For GeSnO2 (P4/nmm), the aim was to find the biaxial strain in the (001) plane at which the minimum direct gap came to 1.95 eV, to within 0.01 eV. This was done by calculations with rev-vdW-DF2, using Quantum ESPRESSO. Calculations could be performed at -0.8, 0, +0.8 and +1.6 %, and at these settings alone.

Starting at 0 %, the calculation gave 1.99 eV. The value was too high. Since one run alone did not indicate the direction, a second one followed at -0.8 %, giving 2.03 eV. A straight line through the two most recent runs met the target at roughly +0.80 %. Since +0.8 % was the nearest available setting, it was taken next. It gave 1.95 eV. Since the value was within the tolerance, the search concluded, having required three runs in all.